### Matching a wanted maximum zone-centre phonon frequency without LO shift within a set of crystals of space group I-4m2

Among 12 crystals of space group I-4m2, we look for one with a maximum zone-centre phonon frequency without LO shift of 640.1 cm⁻¹, to within 30.0 cm⁻¹. Each candidate is calculated in turn with PBEsol, using VASP 6.6.1. From earlier calculations we already know the volume per atom of every candidate. They are collected here.

```
candidate,volume per atom (Å³)
MgHg2SeS2,25.517
ZnHg2Se3,26.656
HfSi2GeO8,10.102
GaB2PN2,9.540
YNbO4,14.530
Al2BP3,17.269
In3As2N,23.277
Cd2PbS3,27.816
SrCuPdGe2,18.797
Al5As3P2,21.899
Ga2InSbP2,24.529
Hg3Te2S,31.415
```

In earlier results for crystals of space group I-4m2, the volume per atom and the maximum zone-centre phonon frequency without LO shift mostly move in opposite directions: a larger volume per atom tends to come with a lower maximum zone-centre phonon frequency without LO shift. This informs which candidate we take.

We start with Al5As3P2, which gives 444.5 cm⁻¹. Since the value is too low, we pick a candidate with a smaller volume per atom. That is Al2BP3, at 17.269 Å³, which yields 639.4 cm⁻¹. With this crystal the target of 640.1 cm⁻¹ is met, and the search ends after two runs.